For 11 crystals of space group R3m, MACE-MPA-0 calculations in MACE determine the minimum optical phonon frequency one crystal at a time until one matches 78.2 cm⁻¹ within 3.0 cm⁻¹.

Each candidate already has a bulk modulus from earlier calculations. The table collects these values.

```
candidate     bulk modulus (GPa)
Ge9Pb                      62.94
CuGeBiSe                   46.78
Y2ZnO4                    121.79
ZrNbSiN                   123.29
GeSn9                      36.67
Ga2Cd3O6                  122.21
SiGe3Sn6                   47.95
Zr2HfNbN4                 269.50
NbSi4C5                   194.97
MgAlGa3CdSe8               60.29
KTiPI                      36.34
```

The search draws on a trend from earlier results: crystals of space group R3m with a higher bulk modulus mostly have a higher minimum optical phonon frequency. The search begins with ZrNbSiN, which gives 104.1 cm⁻¹. To bring the value down, the next candidate is MgAlGa3CdSe8, with a lower bulk modulus of 60.29 GPa. It gives 43.2 cm⁻¹. The last two results, joined by a straight line, point to a bulk modulus of about 96.50 GPa. Of the candidates left, Y2ZnO4 lies closest with 121.79 GPa. It gives 79.7 cm⁻¹. This crystal reaches the target of 78.2 cm⁻¹ within the tolerance, and the search stops.